The task is to determine the biaxial strain in the (001) plane at which the mean nearest-neighbour distance of HfTiO4 (I-4m2) reaches 1.967 Å, within 0.001 Å. This is addressed by calculations with LDA+U in SIESTA 5.4.2. Calculations are available only at the following settings: -1, 0, +1 and +2 %.

The first run, at 0 %, gives 1.972 Å. With the result too high, the next setting is chosen on the side indicated by physics: stretching a crystal usually moves its atoms apart. The run at −1 % returns 1.967 Å. This meets the tolerance, and the search is complete after two runs.